At which pressure does GaInSb2 (P3m1) reach a maximum zone-centre phonon frequency without LO shift of 197.9 cm⁻¹, within 0.6 cm⁻¹? We determine this by PBE calculations with VASP. For this question, only the settings 0, 0.5, 1 and 2 GPa are open to us in the runs.

We begin with 0 GPa, which yields 194.7 cm⁻¹. We started at the edge of the range of settings, and the value obtained there falls short of the target. This leaves only one side open. The second step therefore takes 1 GPa, and the calculation returns 200.5 cm⁻¹. A straight line through the two latest points gives about 0.55 GPa. We run the nearest available setting, 0.5 GPa, and get 197.6 cm⁻¹. This lies within the tolerance around the target of 197.9 cm⁻¹, so the search ends after three runs.